At which biaxial strain in the (110) plane does the in-plane stress of MgAg6Cl8 (Fm-3m) come to -0.52 GPa, within 0.06 GPa? We find out with PBEsol in Quantum ESPRESSO. Only a fixed set of settings is available: -1.6, -0.8, +0.8 and +1.6 %.

We begin with +1.6 %. This gives 0.60 GPa.

Here more stretching needs more tensile stress. Our result is too high, so +0.8 % is the sensible next step. It yields 0.29 GPa.

Fit a straight line to the last two points. It predicts the target at about -1.29 %. At -1.6 %, the nearest setting, we obtain -0.65 GPa.

Between -1.6 % and +0.8 % the value crosses the target. At -0.8 %, inside this range, we find -0.33 GPa.

No setting meets the target of -0.52 GPa. The settings -1.6 % and -0.8 % are neighbours, and the target lies between their results. Neither result falls within the tolerance. The closest is -1.6 %, with -0.65 GPa. A straight line between the two results reaches -0.52 GPa at about -1.28 %.